The question addressed was which of 8 crystals of space group P1 that contain selenium attains a lattice parameter a of 6.16 Å, within 0.02 Å. The lattice parameter a was calculated successively for single candidates, using rev-vdW-DF2 with CP2K 2026.2. For all candidates, the mean atomic mass was known beforehand. The values are given below.

```
candidate      mean atomic mass (u)
Nb3Se2S4                      62.77
In4TeSeS4                     79.41
ZnCu2SnSe2S2                  66.66
ZnCu2SnSeS3                   60.79
LiZnPTeSe3                    66.83
ZnCu2SnTeSe2S                 78.60
ZnCu2SnSe3S                   72.52
LiZnPTe3Se                    80.72
```

For crystals of space group P1 that contain selenium, it was found earlier that the lattice parameter a is mostly larger where the mean atomic mass is higher. This trend is used in selecting candidates.

1. For ZnCu2SnSe3S, calculated first, the result was 5.70 Å.
2. The value falls short of the target. Accordingly, LiZnPTe3Se, whose mean atomic mass is higher at 80.72 u, was calculated next and yielded 6.17 Å.

This crystal meets the tolerance and is recorded as the result of the search, which required two runs.